## Finding a wanted maximum zone-centre phonon frequency without LO shift among crystals of space group P3m1 that contain sulfur

Among 13 crystals of space group P3m1 that contain sulfur, I searched for one with a maximum zone-centre phonon frequency without LO shift of 347.37 cm⁻¹, within 5.00 cm⁻¹. The calculations used PBE+D3(BJ) in the unnamed code, one candidate per run. Here is the volume per atom of each candidate, taken from earlier calculations.

```
candidate,volume per atom (Å³)
Ge2Se3S,21.6
TiSeS,19.4
Zr4Te3Se3S2,25.3
HfSeS,23.0
Ga3InS4,22.7
Ti3SeS5,18.4
Zn3In2S6,21.3
WMoSe2S2,18.6
NbWTeS3,19.2
ZrSeS,23.1
W2SeS3,18.0
Ga4TeSe2S,25.0
Mo2TeSe2S,20.1
```

Earlier results for crystals of space group P3m1 that contain sulfur show that those with a larger volume per atom mostly have a lower maximum zone-centre phonon frequency without LO shift. I used that to choose among the candidates.

1. I started with Mo2TeSe2S, which gives 424.22 cm⁻¹.
2. The result is above the target. I moved to a crystal with a larger volume per atom, HfSeS with 23.0 Å³. It comes out at 302.00 cm⁻¹.
3. The last two results, on a straight line, reach the target at a volume per atom near 21.9 Å³. Among the candidates left, Ge2Se3S is nearest with 21.6 Å³. It comes out at 347.17 cm⁻¹.

That matches the target of 347.37 cm⁻¹. The search ends with this crystal, after three runs.